# Adjusting the biaxial strain in the (001) plane to set the density of K2TaNbO6 (Pm)

Using PBEsol in the unnamed plane-wave code, we look for the biaxial strain in the (001) plane at which the density of K2TaNbO6 (Pm) equals 5.943 g/cm³ to within 0.005 g/cm³. Keep in mind that calculations can be run only at -2.25, -1.5, -0.75 and 0 %, so the answer has to be one of these settings.

The search begins at −1.5 %, with a result of 5.919 g/cm³.

The result so far is too low, and stretching a crystal usually lowers its density. On that basis the search continues with −2.25 %, which returns 5.945 g/cm³. With this result inside the tolerance, the search is complete. It took two runs in total.